# Screening crystals of space group C2 that contain sulfur by effective electron mass

Which of 10 crystals of space group C2 that contain sulfur has an effective electron mass of 0.39 mₑ, within 0.02 mₑ? The effective electron mass is calculated for one candidate at a time with PBE in CP2K. Earlier calculations provide the band gap of every candidate. The table shows them.

```
candidate   band gap (eV)
Cu6HS2Cl            0.296
Na6TeSCl2           2.066
Lu2Y2SO5            3.575
Ge2SnS6             1.279
Cd6TeSe3S2          0.512
SiGeS2O2            2.376
Zr2TeS3             1.184
Cu6TeSCl2           0.601
BiSbS3              1.036
Sn2TeS3             1.257
```

For crystals of space group C2 that contain sulfur, earlier results link band gap and effective electron mass. A larger band gap usually comes with a larger effective electron mass. The next candidate is chosen on this basis.

1. Cu6HS2Cl goes first and gives 0.28 mₑ.
2. The value is too low. So the next pick is Cu6TeSCl2, whose band gap is larger, at 0.601 eV. It gives 0.20 mₑ.
3. The rule of thumb fails for Cu6TeSCl2, since the result moved away from the target. More than the band gap plays a role. The search goes on. With the value too low, Ge2SnS6 follows, with a larger band gap of 1.279 eV. It yields 0.39 mₑ.

Its value meets the target of 0.39 mₑ. This is the crystal that was looked for.